**Finding a crystal with a given lattice parameter a among crystals with the rock-salt structure**

In this example we search 12 crystals with the rock-salt structure for a lattice parameter a of 5.296 Å, allowing 0.080 Å, and we calculate the lattice parameter a of one candidate at a time with WC in GPAW 26.7.0. The mean atomic mass of each candidate is known beforehand and is listed below.

| candidate | mean atomic mass (u) |
|---|---|
| NbP | 61.9 |
| YS | 60.5 |
| TaC | 96.5 |
| AlN | 20.5 |
| AlAs | 51.0 |
| MgO | 20.2 |
| InAs | 94.9 |
| LuBi | 192.0 |
| AlP | 29.0 |
| LaN | 76.5 |
| YHg | 144.7 |
| BaS | 84.7 |

Our choice is guided by earlier results for crystals with the rock-salt structure, in which a higher mean atomic mass mostly went along with a larger lattice parameter a.

For the first candidate, LuBi, the lattice parameter a comes to 6.139 Å. This is too high, so a crystal with a lower mean atomic mass is chosen next: YHg, with a mean atomic mass of 144.7 u. It gives 6.064 Å. As the last result is too high, we pick InAs, whose mean atomic mass of 94.9 u is lower, and find 5.651 Å. A straight line through the last two results puts the target at a mean atomic mass of about 52.1 u. Of the crystals left, AlAs comes nearest, with 51.0 u, and it gives 5.261 Å. The calculation for AlAs gives 5.261 Å, which meets the target, so the search ends after four runs.